### Tuning the minimum direct gap of Si3Ge2 (C2/m) by biaxial strain in the (001) plane

At what biaxial strain in the (001) plane does Si3Ge2 (C2/m) have a minimum direct gap of 1.460 eV, within 0.008 eV? HSE06@PBE runs in GPAW are used to find out. These calculations used structures already relaxed with r2SCAN. At -2, -1, 0, +1 and +2 % a run is possible, and at no other setting.

The first run, at 0 %, gives 1.415 eV. Too low so far. With a single point the direction is unknown, so -2 % is tried next, giving 1.464 eV. That is within the tolerance of the target, so the search ends. By interpolation between runs, about -1.84 % would give exactly 1.460 eV.